## Biaxial strain in the (010) plane and the mean nearest-neighbour distance of FeRuS4 (P2/m)

At which biaxial strain in the (010) plane does the mean nearest-neighbour distance of FeRuS4 (P2/m) come to 2.243 Å, within a tolerance of 0.001 Å? This is established through calculations with SevenNet-l3i5 using SevenNet. Calculations can be performed only at the following settings: 0, +0.5, +1 and +1.5 %.

At 0 %, the first run produces a value of 2.227 Å. It is known that stretching a crystal usually moves its atoms apart. As the value at this stage is too low, the search proceeds to +1 %, which gives 2.238 Å. Drawing a straight line through the two most recent runs gives an estimate of about +1.45 %. Of the available settings, +1.5 % lies nearest, and the run there gives 2.243 Å. With this result the target of 2.243 Å is met within the tolerance, and the search is complete.